This search aims to find which of 11 crystals that contain aluminium reaches an elastic constant C11 of 127.46 GPa, to within 6.00 GPa. The calculations use PET-OMAD-S in UPET, one crystal after another.

The table below gathers the volume per atom of each candidate, taken from earlier calculations.

| candidate | volume per atom (Å³) |
|---|---|
| AlGa2Sb3 (P3m1) | 28.703 |
| Al2In6AsP7 (P3m1) | 24.429 |
| Al3Cu (I4/mmm) | 14.757 |
| Ta2Al5Pt (P4/mmm) | 15.758 |
| AlSb (zinc blende) | 29.152 |
| Al4SbAs3 (P-43m) | 24.384 |
| AlAgAu (R3m) | 16.435 |
| ZrAlAu (half-Heusler) | 20.385 |
| Al3InSb4 (P-43m) | 30.341 |
| TaAl3 (I4/mmm) | 15.581 |
| AlB3P4 (P3m1) | 13.386 |

Earlier results for crystals that contain aluminium offer a useful guide: among them, a larger volume per atom mostly goes with a lower elastic constant C11. That pattern shapes the choice of which candidate to try. To start with, Al2In6AsP7 is calculated and gives 109.88 GPa. The result falls short, which calls for a crystal with a smaller volume per atom. The choice falls on Al4SbAs3, at 24.384 Å³, and the calculation gives 92.69 GPa. Al4SbAs3 breaks the rule of thumb by moving away from the target, so more than the volume per atom must be at work. The search continues nonetheless. Since the value is below the target, the search moves to a crystal with a smaller volume per atom, namely AlAgAu (16.435 Å³), which gives 123.86 GPa. That is within the tolerance, so this crystal is the one the search was looking for, found after three runs.